At what biaxial strain in the (0001) plane does the volume per atom of CoNiPt2 (P3m1) come to 13.32 Å³, within 0.04 Å³? To answer this, we carried out PBEsol calculations with VASP. Runs could be performed only at -3, -1.5, 0, +1.5 and +3 %.

At -1.5 %, the first calculation yields 12.86 Å³.

At this point the value is too low. It is known that stretching a crystal usually gives it more volume. Following this, we chose +1.5 %, which gives 13.31 Å³. This value is close enough to the target of 13.32 Å³, and no further runs are needed.